### Which biaxial strain in the (001) plane brings the mean nearest-neighbour distance of Ga2CdSe4 (I-4) to a set value

At which biaxial strain in the (001) plane does Ga2CdSe4 (I-4) have a mean nearest-neighbour distance of 2.4468 Å, within 0.0004 Å? To find out, we run r2SCAN calculations in VASP at several settings. Here the available settings are -3, -2, -1 and 0 %, and results exist for no others.

The search opens with a run at -1 %, which gives 2.4529 Å.

As the value we have is too high, we use the fact that stretching a crystal usually moves its atoms apart to decide where to go next. This points to -3 %, for which the calculation gives 2.4470 Å. Since this lies within the tolerance of the target value, we stop here, having made two runs in total.